The question was at which pressure the mean nearest-neighbour distance of TiWN2 (R-3m) came to 2.125 Å, within 0.001 Å. This was answered by MACE-MPA-0 calculations in MACE. Runs were possible only at 0, 1.5, 3 and 6 GPa.

Started at 0 GPa. Result: 2.133 Å.

The value so far was too high. Since pressure usually brings the atoms closer together, the next run used 1.5 GPa, on the side this pointed to, and gave 2.129 Å.

From a straight line through the last two points, the target lay at about 3.0 GPa. At 3 GPa, the nearest available setting, the result was 2.125 Å.

The search ended here, since the result was inside the tolerance. Total: three runs.